**Which biaxial strain in the (0001) plane brings the mean nearest-neighbour distance of TaNb5N6 (P-62m) to its target value**

For TaNb5N6 (P-62m) we set out to find the biaxial strain in the (0001) plane at which its mean nearest-neighbour distance reaches 2.190 Å, within 0.001 Å, by calculation with LDA in VASP. Only the settings -1.6, -0.8, 0, +0.8 and +1.6 % were available for runs, and no values between them have been computed.

A first run at 0 % yielded 2.184 Å. Since stretching a crystal usually moves its atoms apart, and the value found so far was too low, the search shifted to +0.8 %, where the result was 2.189 Å. This lies within the tolerance, so the search ended here after two runs.